We want to find the thickness of a film with (10-10) faces that brings the electron affinity of MgTe (NiAs type) to 4.406 eV, within 0.020 eV. The electron affinity is calculated with AM05, using SIESTA. Only the settings 7.3, 11, 14.7 and 18.3 Å can be used for the calculations.

The search begins at 11 Å. The result is 4.164 eV. The value is below the target. With only one run it is not yet clear which direction raises it, so the next run is at 18.3 Å, which gives 4.398 eV. The value falls within the tolerance of the target, which completes the search in two runs.